This section searches 12 films that contain nitrogen for one with a minimum direct gap of 1.0 eV to within 0.1 eV, calculating the minimum direct gap of each candidate in turn with PBEsol in the unnamed code.

Table: mean nearest-neighbour distance of the candidates, from earlier calculations.

```
candidate          crystal structure                    film  mean nearest-neighbour distance (Å)
Hf2CN4(10-11)                  P-3m1                  11.3 Å                                 1.71
Mg2SiSnN4(100)                   I-4                   4.7 Å                                 1.90
Al5GaN6(10-10)                  P31m                   4.7 Å                                 1.83
YSc2N3(110)                   I4/mmm                   4.6 Å                                 2.15
ZrZnN2(11-20)                   P3m1                   6.5 Å                                 1.94
Y2ScGaN4(11-20)                  R3m                   8.2 Å                                 2.13
ZnAlNO(100)                   Pca2_1                  13.7 Å                                 1.84
Al3GaIn2N6(10-10)                  –  9 Å, In at the surface                                 1.93
SrTaNO2(010)                  Pmc2_1                   5.7 Å                                 2.00
GaIn3N4(11-20)                   R3m                   3.4 Å                                 1.97
In6PN5(10-10)                   P31m                  10.9 Å                                 2.15
Sc2GaN3(100)                  Cmc2_1                  10.7 Å                                 2.00
```

Among films that contain nitrogen, a larger mean nearest-neighbour distance mostly goes with a smaller minimum direct gap, according to earlier results. The choice of the next candidate follows this trend.

First, In6PN5(10-10) is calculated, giving 0.5 eV.

Too low. Moving to a smaller mean nearest-neighbour distance, Y2ScGaN4(11-20) (2.13 Å) is calculated next and gives 0.7 eV.

The result is too low. Sc2GaN3(100), with a smaller mean nearest-neighbour distance of 2.00 Å, follows and gives 1.1 eV.

This meets the target within the tolerance, and the search among the crystals ends here.